**Searching crystals that contain zinc for a wanted minimum direct gap**

Problem: which of 10 crystals that contain zinc has a minimum direct gap of 2.99 eV, to within 0.09 eV? We calculate the minimum direct gap with r2SCAN in VASP, one candidate at a time.

The table lists the mean atomic mass of the candidates, which is known in advance.

| candidate | structure | mean atomic mass (u) |
|---|---|---|
| ZnSn2O3 | Cmm2 | 58.5 |
| Zn3BeSe4 | R3m | 65.1 |
| Mg2Zn3CdO6 | Cm | 37.8 |
| Mg2ZnO3 | P-6m2 | 27.0 |
| ZnCdSe2 | Cm | 83.9 |
| Mg2Zn2SeS3 | R3m | 44.3 |
| LaZnSbO | P4/nmm | 85.5 |
| Zn2As2O7 | C2/m | 35.7 |
| Zn3HgSe4 | P3m1 | 89.1 |
| ZnSnS2 | P-4m2 | 62.1 |

Earlier results for crystals that contain zinc show that those with a higher mean atomic mass mostly have a smaller minimum direct gap. We use this to decide which candidate to try next. Starting with ZnSn2O3, we find a minimum direct gap of 1.77 eV. As the value falls short of the target, the next candidate is chosen with a lower mean atomic mass. This is Mg2ZnO3 (27.0 u), which yields 2.98 eV. We have found the crystal we were looking for, after two runs.